Our target is a mean nearest-neighbour distance of 2.187 Å for Na2SrSnO4 (P-6m2), within 0.001 Å. We vary the strain along [0001] under uniaxial stress and calculate each setting with PBE in GPAW. We treat the settings as a discrete list: -1.6, -0.8, 0, +0.8 and +1.6 %. A run at any value outside this list is not possible.

We start with 0 % and obtain 2.185 Å. So far the result is too low. We know that stretching a crystal usually moves its atoms apart. This points us to +0.8 %, and the run there gives 2.188 Å. This result meets the target within the tolerance, and the search ends. Between the runs, an interpolation places exactly 2.187 Å at about +0.533 %.